For Al2O3 (corundum), the task is to find the biaxial strain in the plane normal to [001] at which the band gap equals 6.25 eV to within 0.02 eV. The runs below are PBE calculations done in the unnamed code. Keep in mind that the settings are fixed in advance. Only -2.25, -1.5, -0.75 and 0 % can be used.

As a starting point, we take 0 %. The result is 5.85 eV.

The first run used a setting at one end of the range, and its value came out too low. Only settings on one side remain, so the next run uses −0.75 %. It gives 6.00 eV.

A linear estimate from the last two runs puts the target near −2.00 %. The nearest setting we can use is −2.25 %. It gives 6.25 eV.

With this result close enough to 6.25 eV, the search ends after three runs.